Calculations with PBEsol, carried out in VASP 6.6.1, were used to determine the pressure at which the volume per atom of Cu3Au (Cu3Au type) equals 12.155 Å³ within 0.040 Å³. Calculations are available only at the following settings: 0, 4, 8, 12 and 16 GPa.

A first calculation at 0 GPa gives 12.821 Å³. As pressure lowers the volume per atom, and the value obtained so far was too high, the search continued with 4 GPa. The result was 12.540 Å³. A straight line through the last two runs reaches the target at about 9.5 GPa. The nearest available setting is 8 GPa, which gives 12.293 Å³. On a straight line through the last two results, the target lies at approximately 10.2 GPa. At 12 GPa, the closest available setting, the value is 12.073 Å³. For this entry no available setting is accepted. The target, 12.155 Å³, falls between the results at 8 GPa and 12 GPa, two neighbouring settings, and neither is within the tolerance. The closest value, 12.073 Å³, comes from 12 GPa. On a straight line between the two results the target corresponds to about 10.5 GPa.